The aim was to find the pressure that brings the lattice parameter a of TiNb3O8 (Immm) to 5.7812 Å, within 0.0060 Å. I calculated it with PBEsol in VASP 6.6.1. I can only run the calculation at the following settings: 0, 4, 8 and 16 GPa.

I started at 0 GPa, which gives 5.8902 Å. The current value is too high. From physics, pressure usually shortens the lattice parameters. The next setting is therefore 8 GPa, and there the value is 5.8307 Å. Drawing a straight line through the last two points puts the target at about 14.7 GPa. At 16 GPa, the closest available setting, the result is 5.7801 Å. This is within the tolerance, so I ended the search here.

All runs are collected in the following table in the order in which they were carried out.

```
pressure (GPa)	a (Å)
0	5.8902
8	5.8307
16	5.7801
```